Target: an ionisation energy of 4.5 eV, within 0.1 eV, among 13 films with (11-20) faces. Each candidate is calculated in turn with PBEsol in VASP 6.6.1. Earlier calculations give the band gap for every candidate, as listed below.

```
candidate	crystal structure	film	band gap (eV)
Ag2IBr(11-20)	R3m	8.9 Å	1.70
InAlSb2(11-20)	P3m1	8.9 Å	0.98
InAlN2(11-20)	–	8 Å, In at the surface	1.02
InF3(11-20)	R-3c	5.4 Å	3.47
VGaC2(11-20)	P6_3mc	5.0 Å	0.35
GaInAsP(11-20)	R3m	8.1 Å	1.16
HfSiC2(11-20)	P6_3mc	8.4 Å	0.54
MgO(11-20)	wurtzite	8.3 Å	3.07
Al3AsP2(11-20)	P3m1	7.8 Å	1.18
BeO(11-20)	wurtzite	10.8 Å	6.11
LuYO3(11-20)	P3m1	5.4 Å	2.30
YAlO3(11-20)	P3m1	6.6 Å	3.64
MgCdAsCl(11-20)	P3m1	6.6 Å	0.62
```

Guided by earlier results for films with (11-20) faces, where a larger band gap mostly came with a higher ionisation energy, the search picks candidates accordingly.

1. The first candidate is Ag2IBr(11-20), and its ionisation energy comes out as 5.9 eV.
2. With the result too high, the search moves to VGaC2(11-20), whose band gap is 0.35 eV, a smaller value. It yields 4.5 eV.

That matches the target of 4.5 eV, and the search ends after two runs.